Using UPET with PET-OMAD-S+D3(BJ), we search for the biaxial strain in the (110) plane at which Sr2VIrO6 (I4/m) has a volume per atom of 11.8 Å³, to within 0.1 Å³. Runs can be done at 0, +1, +2 and +3 %, but not at any setting in between or beyond.

The search begins at +1 %, with a result of 11.5 Å³. The value we have is too low, and we know that stretching a crystal usually gives it more volume. That points us to +2 %. This run gives 11.6 Å³. The direction was right, but the step fell short. Continuing to +3 % gives 11.8 Å³. That falls close enough to 11.8 Å³, and the search is done.